**On the choice of biaxial strain in the (10-10) plane that gives AlGaPN (P3m1) a desired mean nearest-neighbour distance**

For AlGaPN (P3m1), the aim is to find the biaxial strain in the (10-10) plane at which the mean nearest-neighbour distance comes to 2.0044 Å within 0.0020 Å. Calculations with LDA, carried out in SIESTA, settle the matter. It should be kept in mind that the available settings are restricted to -3, -2, -1 and 0 %, and no calculation can be performed between or beyond them.

Starting at 0 %, one obtains 2.0253 Å. It is known that stretching a crystal usually moves its atoms apart. With the current value too high, this fixes the side on which the search must continue, and the run with -2 % returned 2.0042 Å. The result falls within the tolerance of the target, and the search is complete after two runs. An interpolation between the runs places the point of exactly 2.0044 Å at about -1.98 %.